### Crystals that contain selenium selected by their minimum direct gap

Among 10 crystals that contain selenium, we search for one whose minimum direct gap equals 1.39 eV to within 0.04 eV. Each candidate is calculated in turn with optPBE-vdW in VASP 6.6.1. As a starting point, the following table gives the volume per atom of each candidate, taken from earlier calculations.

```
candidate    structure  volume per atom (Å³)
ScGe2BiSe5         R3m                  26.8
Sn3TeSe5            R3                  28.9
Pb3Te2Se         P-3m1                  34.0
MoSe2              R3m                  21.7
Hf3SeS5             R3                  23.7
Zr3SeS5             R3                  24.1
PdSe2           P2_1/c                  23.4
Sc2TeSe2           R3m                  26.7
Sn3SeS5             R3                  24.9
MgCuAgSiSe4        I-4                  24.5
```

The choice of candidates is guided by earlier results for crystals that contain selenium, in which a larger volume per atom usually came with a smaller minimum direct gap. We begin with Zr3SeS5, for which the calculation gives 1.31 eV. Being below the target, this result leads us to PdSe2, which has a smaller volume per atom of 23.4 Å³. The calculation returns 0.61 eV. The value for PdSe2 went away from the target rather than toward it. Clearly the volume per atom is not the whole story, and the search continues. As the value is too low, the next candidate should have a smaller volume per atom. For MoSe2, with 21.7 Å³, the calculation gives 1.39 eV. The search thus ends with this crystal, which matches the target of 1.39 eV within the tolerance. In total it took three runs.